Which pressure brings the lattice parameter c of WS3 (P-42_1m) to 3.712 Å? We accept results within 0.006 Å. Each run is done with GPAW 26.7.0 at the PBE+D3(BJ) level. The list of possible settings is fixed: 0, 0.5, 1 and 2 GPa. Runs at other settings are not possible.

Starting point: 2 GPa. This gives 3.613 Å. So far the result is too low. From physics, pressure usually shortens the lattice parameters. The next setting is chosen on the side this points to. 0.5 GPa gives 3.711 Å. That is within the tolerance of the target. The search ends here.